**Controlling the uniaxial stress of SiC (R3m) through the strain along [1-100] under uniaxial stress**

We searched for the strain along [1-100] under uniaxial stress that brought the uniaxial stress of SiC (R3m) to 4.170 GPa, within 0.400 GPa, using PET-MAD-S 1.6+D3(BJ) calculations performed with UPET 0.3.1. The grid of settings comprised -1, -0.5, +0.5 and +1 % only.

Starting at −0.5 %, we obtained −2.110 GPa. The run so far had given a value that was too low. The next setting, +1 %, was taken on the side indicated because more stretching needs more tensile stress. It yielded 4.308 GPa. This lay close enough to the target of 4.170 GPa, and the search stopped after two runs. An interpolation of the results indicated that exactly 4.170 GPa would be obtained at roughly +0.968 %.